We searched for the pressure that brought the lattice parameter c of HfTiMo2Si4 (Pmm2) to 4.8560 Å, within 0.0050 Å, using r2SCAN calculations in VASP 6.6.1. The available settings were 0, 1.5, 3, 4.5 and 6 GPa, and no runs were made at other values.

The search began with a run at 0 GPa and a result of 4.8940 Å. So far the value had been too high. It is established that pressure usually shortens the lattice parameters, so 1.5 GPa was chosen for the next run, and it gave 4.8690 Å. That moved toward the target without reaching it, and we continued to 3 GPa, which gave 4.8447 Å. No setting met the requirement. The neighbouring settings 1.5 GPa and 3 GPa gave results on either side of 4.8560 Å, and both were outside the tolerance. 3 GPa came closest, at 4.8447 Å, and linear interpolation placed the target at roughly 2.3 GPa.